Matching a wanted ionisation energy within films that contain indium

Out of 14 films that contain indium, we want the one with an ionisation energy of 5.33 eV, within 0.08 eV. Candidates are calculated in turn with LAK, using VASP 6.6.1. The atoms sit where a prior r2SCAN relaxation put them.

Here is the band gap of each candidate, as found in earlier calculations.

```
candidate          crystal structure    film  band gap (eV)
Al2GaIn2P5(11-20)                R3m   4.0 Å          2.532
Al2InBi2As(010)                   Cm   8.9 Å          1.027
NaInSe2(11-20)                  R-3m   9.9 Å          1.680
InBiTe2(11-20)                  R-3m   9.0 Å          0.363
InAgSe2(110)                   I-42d   8.6 Å          1.599
Al3GaInP5(11-20)                 R3m   5.9 Å          1.003
AlIn2As3(010)                   Imm2  18.9 Å          1.444
AlIn2Sb3(11-20)                 P3m1   9.1 Å          1.123
InHO2(100)                    Pmn2_1  10.0 Å          2.227
GaInP2(11-20)                   P3m1  10.0 Å          1.962
Al2Ga3InSb6(010)                  Cm  19.7 Å          0.875
GaIn4As5(11-20)                  R3m   4.2 Å          1.892
InAs(110)                zinc blende  12.9 Å          1.107
In2O3(0001)                     R-3c   9.7 Å          2.086
```

The choice follows a trend seen for films that contain indium. Earlier results show that a larger band gap mostly comes with a higher ionisation energy.

The first candidate is InAgSe2(110), and its ionisation energy comes out as 5.92 eV.

Above the target, so a smaller band gap is next: AlIn2Sb3(11-20) with 1.123 eV. Result: 4.85 eV.

A linear estimate through the last two points suggests a band gap near 1.337 eV. AlIn2As3(010), with 1.444 eV, is the nearest candidate left, and it gives 5.25 eV.

So this crystal is the one we were looking for.